I looked for the biaxial strain in its plane that brings the minimum direct gap of BiIO (single layer) to 2.01 eV, within 0.01 eV, using rSCAN in GPAW. The calculations can only be done at 0, +0.75, +1.5 and +2.25 %. Any answer has to come from that set.

Starting at 0 %, the result is 2.27 eV. That first value was too high, and because it came from the setting at the edge of the range, there's just one direction left to try. +1.5 % came next and gave 2.10 eV. A straight line through the last two runs hits the target at about +2.29 %. The nearest setting available is +2.25 %, which gives 2.01 eV. That sits within the tolerance of the target, so no further runs are needed. Total: three runs.